We search for the biaxial strain in the (0001) plane that brings the minimum direct gap of Zn3SeS2 (P3m1) to 1.489 eV, within 0.003 eV, using PBEsol calculations in GPAW. Results can be obtained for -4.5, -3, -1.5 and 0 %, but not for intermediate or other settings.

The run at 0 % comes first and gives 1.496 eV.

With the value of the first run too high at the extreme setting, the search can proceed in one direction only. It continues with -1.5 %, giving 1.480 eV.

No available setting reaches the target of 1.489 eV within tolerance. The results for the neighbouring settings -1.5 % and 0 % bracket it, but neither is close enough. The closest is 0 %, with 1.496 eV, and a straight line between the two results reaches the target at about -0.7 %.